# Adjusting share of As replaced by Sb to reach a target mean nearest-neighbour distance in AlIn4As2P3 (Cm)

For AlIn4As2P3 (Cm), the share of As replaced by Sb is varied until the mean nearest-neighbour distance comes to 2.5535 Å within 0.0030 Å, with each run calculated by LDA in VASP. Runs are possible only at the following settings: 0, 25, 50, 75 and 100 %.

A first run at 25 % comes out at 2.5140 Å.

Next comes 50 %, because the value is too low and one run alone does not tell which way to go. This gives 2.5306 Å.

A straight line through the last two runs reaches the target at about 84 %. The nearest available setting is 75 %, which gives 2.5402 Å.

Not far enough yet. Continuing in the same direction to 100 % gives 2.5555 Å.

With this result inside the tolerance, no further runs are needed.

Between the runs, an interpolation puts exactly 2.5535 Å at about 96.7 %.